A series of MACE-MPA-0 calculations in MACE was undertaken to establish the biaxial strain in the (100) plane at which the volume per atom of NiPdSiGe (Pm) lies within 0.03 Å³ of 14.13 Å³. Calculations can be carried out only at the following settings: -2, -1, 0, +1 and +2 %.

The initial run was made at 0 % and produced 14.25 Å³.
It is established that stretching a crystal usually gives it more volume. Given that the value so far is too high, the next setting to examine is −1 %, and its result is 14.11 Å³.
This value agrees with the target of 14.13 Å³ within the tolerance, and the search ends here.